The question is at which thickness of a film with (010) faces the mean nearest-neighbour distance of SiGe2C3 (Cm) reaches 1.718 Å, within 0.002 Å. This can be answered with calculations using PBE in GPAW 26.7.0. The set of settings is fixed at 4.8, 6.4, 8 and 9.6 Å, and runs outside that set are not possible.

The first run, at 9.6 Å, gives 1.739 Å. At an end of the range, the first value was too high. There is nothing further out to try, so the search steps inward to 8 Å, where the value is 1.731 Å.

The result moved toward the target but did not reach it. A run further along, at 6.4 Å, gives 1.717 Å. That falls within the tolerance around the target, which ends the search.